# Searching crystals that contain germanium for a given band gap

Among 10 crystals that contain germanium, which one has a band gap of 0.438 eV to within 0.030 eV? I find out by calculating candidates one by one with PBE, in GPAW.

From earlier calculations, the candidates have the formation energies shown here.

| candidate | structure | formation energy (eV/atom) |
|---|---|---|
| Si3Ge | R3 | 0.0272 |
| SiGe | R3m | 0.0242 |
| Ge3SnO8 | Immm | -1.5750 |
| SiGe2Pb3 | P3m1 | 0.2965 |
| GeSnTeS | R3m | -0.2383 |
| Ge3Sn | Cmcm | 0.0319 |
| SiGe4Sn | P3m1 | 0.0587 |
| ZnIn2GeO6 | R-3 | -1.4537 |
| Ir6GePb | P-6m2 | 0.3322 |
| Si8Ge3Sn | Cm | 0.0648 |

The choice is guided by a trend seen earlier for crystals that contain germanium. Where the formation energy is higher, the band gap is mostly smaller.

1. For SiGe, the first candidate, the result is 0.384 eV.
2. The value falls short of the target. Next comes GeSnTeS, with a lower formation energy of -0.2383 eV/atom, and it gives 0.433 eV.

This crystal fits 0.438 eV, and it ends the search after two runs.